Our target is a lattice parameter c of 5.469 Å for BAs (wurtzite), within 0.010 Å. We vary the share of As replaced by P and calculate each setting with HISS in the unnamed code. We treat the settings as a discrete list: 0, 25, 50, 75 and 100 %. A run at any value outside this list is not possible.

A first calculation at 75 % gives 5.329 Å. The result is below the target. To find the direction, we run at 25 % as well, and obtain 5.466 Å. This result meets the target within the tolerance, and the search ends.